# Setting the volume per atom of MnGa4 (Im-3m) by adjusting the biaxial strain in the (001) plane

The question here is at which biaxial strain in the (001) plane the volume per atom of MnGa4 (Im-3m) reaches 17.9 Å³, to within 0.1 Å³. We answer it with r2SCAN calculations in GPAW 26.7.0. Any answer must be taken from the settings that can actually be run, which are -1.2, 0, +1.2 and +2.4 %.

The first run, at 0 %, gives 17.3 Å³.
The value so far is too low. Since stretching a crystal usually gives it more volume, the next run moves to +2.4 %, which gives 17.9 Å³.
This meets the target of 17.9 Å³ within the tolerance, so no further runs are needed.